This entry tracks a search for the strain along [100] under uniaxial stress that brings the volume per atom of InAlSb2 (P-4m2) to 32.774 Å³, within 0.020 Å³, using PBE calculations in GPAW. Calculations are available only at the following settings: -1, -0.5, 0, +0.5 and +1 %.

The search begins at 0 %, which gives 32.861 Å³.

The value so far is too high. Since stretching a crystal usually gives it more volume, the next setting to try is -1 %, which gives 32.700 Å³.

A straight-line estimate through the last two runs lands at about -0.54 %. Since -0.5 % is the nearest available setting, that was run next, giving 32.782 Å³.

The search is finished: the result lies within the tolerance, reached in three runs.